Which of 12 crystals of space group Cmmm has a density of 9.3 g/cm³, within 0.4 g/cm³? We calculate the density for one candidate at a time with LDA in SIESTA. For all candidates, the mean atomic mass is available beforehand, as listed below.

| candidate | mean atomic mass (u) |
|---|---|
| Te | 128 |
| ZrSnSe4 | 88 |
| HfWO4 | 71 |
| TaVO4 | 49 |
| NbW | 138 |
| HfSnSe4 | 102 |
| AuPd3 | 129 |
| TaMo3 | 117 |
| TiSnSe4 | 80 |
| TiNbAl6 | 38 |
| TaAsO4 | 53 |
| Si3GeO8 | 24 |

Earlier results for crystals of space group Cmmm show that those with a higher mean atomic mass mostly have a higher density. This guides the choice of the next candidate.

We start with TaMo3, which gives 12.5 g/cm³.

The result lies above the target. We move to a lower mean atomic mass and take TiSnSe4 (80 u), which yields 5.5 g/cm³.

We next calculate HfSnSe4, whose mean atomic mass of 102 u lies nearest to the estimate of about 100 u from a straight line through the last two results. It gives 6.6 g/cm³.

The search closes without a result after three runs. To reach 9.3 g/cm³, the crystal needs mean atomic mass between 102 u and 117 u, according to the results so far and the search rule. The untried candidates all fall outside that range. Of the computed crystals, HfSnSe4 gives the closest value, 6.6 g/cm³.